For Ti3NbO8 (Pmm2), the question is which biaxial strain in the (010) plane gives a density of 2.899 g/cm³, to within 0.006 g/cm³. It is answered with r2SCAN calculations in VASP. The choice of setting is confined to -2.4, -1.2, 0, +1.2 and +2.4 %.

The first run, at 0 %, gives 2.886 g/cm³. So far the value is too low. It is known that stretching a crystal usually lowers its density. Accordingly, -2.4 % is tried next and gives 2.948 g/cm³. The target lies between the results at -2.4 % and 0 %, so the next run is at -1.2 %, between them. It gives 2.917 g/cm³. The search ends without a match. The target of 2.899 g/cm³ falls between the results for neighbouring settings -1.2 % and 0 %, yet both miss the tolerance. 0 % comes closest, with 2.886 g/cm³, and linear interpolation puts the target near -0.5 %.

Table of runs, in order of execution:

| strain (%) | density (g/cm³) |
|---|---|
| 0 | 2.886 |
| -2.4 | 2.948 |
| -1.2 | 2.917 |